### The strain along [001] under uniaxial stress at which In2O3 (Ia-3) attains a chosen volume per atom

We ask at which strain along [001] under uniaxial stress the volume per atom of In2O3 (Ia-3) reaches 13.55 Å³, within 0.01 Å³, and answer this with PET-OMat-S+D3(BJ) calculations in UPET. Runs are available at 0, +1.5, +3 and +4.5 % and at no other settings.

At 0 %, the starting point, the result is 13.41 Å³. The value so far is too low. Since stretching a crystal usually gives it more volume, the next run moved to +1.5 %, which gave 13.48 Å³. The linear estimate based on the last two runs is about +3.0 %. Running at +3 %, the nearest setting on offer, gives 13.55 Å³. That result lies within the tolerance, and no further runs were needed. The search took three runs in total.